Target band gap for ZrGeO4 (Pmn2_1): search over the biaxial strain in the (100) plane

It is to be determined at which biaxial strain in the (100) plane a band gap of 2.24 eV ± 0.02 eV is obtained for ZrGeO4 (Pmn2_1). MS2 calculations are run in VASP for this. No settings other than -1.5, 0, +1.5 and +3 % are accessible for the runs.

At +1.5 %, a value of 2.06 eV is found in the first run. Too low a value is found, but one run does not show the direction. A second run at -1.5 % gives 2.41 eV. About 0.0 % is obtained as a linear estimate from the last two runs. 0 % is the nearest setting available, and 2.23 eV is found there. Since the tolerance is satisfied, the search stops at this point, after three runs.